This search goes through 14 crystals of three elements, one at a time, until one shows a density of 10.0 g/cm³ within 0.3 g/cm³. Method: PW91 in SIESTA. Each candidate is listed with its mean atomic mass, which is already known.

```
candidate	mean atomic mass (u)
TaVO5 (I4mm)	44.56
TiIrO4 (Cmmm)	50.68
Y2InN3 (P-3m1)	55.78
ZrCuPb (P6_3/mmc)	120.66
AgIrRu2 (C2/m)	125.56
In2CdSe4 (Aem2)	93.99
Ga2InAs3 (P3m1)	79.84
LiNbO3 (R-3c)	29.57
HfNb2N3 (I4/mmm)	67.72
ZnIn2Se4 (Aem2)	87.27
MgZn3O4 (Amm2)	35.56
TaNbBi2 (Imm2)	172.95
ScGaN2 (P3m1)	35.67
Si2GeSn2 (R3m)	73.24
```

In crystals of three elements, mean atomic mass is a useful guide, since earlier results mostly pair a higher mean atomic mass with a higher density.

Starting with Si2GeSn2: 4.4 g/cm³.

That is below the target, so the next candidate should have a higher mean atomic mass: AgIrRu2, whose mean atomic mass is 125.56 u. It gives 14.0 g/cm³.

Following a straight line through the last two results, a mean atomic mass of about 103.76 u should fit. In2CdSe4, with 93.99 u, is the nearest remaining and gives 5.2 g/cm³.

A linear estimate from the last two results points to a mean atomic mass near 111.21 u. The closest remaining candidate is ZrCuPb, at 120.66 u, which gives 10.0 g/cm³.

This is the crystal sought, and the search ends.